### Adjusting the volume per atom of MgS (wurtzite) by biaxial strain in the (0001) plane

We want to find the biaxial strain in the (0001) plane at which the volume per atom of MgS (wurtzite) comes to 23.26 Å³, to within 0.04 Å³, and use PET-OMat-S calculations in UPET for this purpose. It is worth keeping in mind that the runs are limited to a fixed set of settings, namely -1.6, -0.8, 0, +0.8 and +1.6 %.

The first run, at 0 %, gives 23.08 Å³. Our current result is too low. We know from physics that stretching a crystal usually gives it more volume. This points to +1.6 % as the next setting, and the calculation gives 23.44 Å³. From a straight line through the two latest points, the target should lie near +0.80 %. The closest setting available, +0.8 %, yields 23.26 Å³. This result is close enough to the target of 23.26 Å³, and the search stops after three runs.

All of the runs discussed so far are collected in the following table in the order they were carried out.

```
strain (%),volume per atom (Å³)
0,23.08
1.6,23.44
0.8,23.26
```